### Finding the biaxial strain in its plane that gives SnPbNF (single layer) a target mean nearest-neighbour distance

For SnPbNF (single layer) we ask which biaxial strain in its plane gives a mean nearest-neighbour distance of 2.2969 Å within 0.0020 Å. The answer comes from a series of PBEsol calculations carried out in VASP. We can only run the calculation at the following settings: -2.4, -1.2, 0, +1.2 and +2.4 %.

The starting run at 0 % comes out at 2.2813 Å.

The current value is too low, and since stretching a crystal usually moves its atoms apart, we choose +2.4 % for the next run. It yields 2.3021 Å.

The runs at 0 % and +2.4 % enclose the target. The next one, at +1.2 %, gives 2.2941 Å.

No available setting meets the target. The neighbouring settings +1.2 % and +2.4 % bracket 2.2969 Å, yet neither result is within the tolerance. We keep +1.2 % as the closest, with 2.2941 Å, and note that a straight line between the two results crosses 2.2969 Å at about +1.6 %.